Task: find the biaxial strain in the (100) plane at which the in-plane stress of RuWMoO8 (Cm) reached 3.574 GPa, within 0.700 GPa. Calculations were run with PBEsol in VASP. We could run the calculations at -1.5, -0.75, +0.75 and +1.5 %, and at no other settings.

First run at -0.75 %: -3.605 GPa. So far the result was too low. It is known that more stretching needs more tensile stress. On that basis +0.75 % was chosen next. It gave 3.512 GPa. This result was close enough to the target of 3.574 GPa, within the tolerance, and the search was finished.